This section determines the pressure at which Al2GaP2N (P3m1) attains a mean nearest-neighbour distance of 2.1239 Å, within 0.0010 Å, using revPBE+D3(BJ) calculations carried out in Quantum ESPRESSO. Calculations are available at 0, 1.5, 3 and 4.5 GPa and at no other settings.

At 1.5 GPa, the starting point, the result is 2.1151 Å. It is known that pressure usually brings the atoms closer together. Given a value that is too low, the search turns to 0 GPa, where the result is 2.1238 Å. With this result inside the tolerance, the search stops here, having taken two runs.